To find the share of C replaced by N at which TaC (WC type) attains a density of 15.22 g/cm³, within 0.05 g/cm³, we performed a series of PBEsol calculations with VASP. Since runs are possible only at 0, 25, 50, 75 and 100 %, the answer is restricted to these values.

The search started from 50 %, which gives a value of 14.69 g/cm³.

As this falls short of the target and the direction of the dependence was not yet known, we made a second run at 0 % and obtained 14.13 g/cm³.

Drawing a straight line through the last two points suggests that the target is reached at roughly 97 %. At the nearest available setting, 100 %, the calculation yields 15.19 g/cm³.

This is close enough to the target of 15.22 g/cm³ to fall within the tolerance, which ended the search.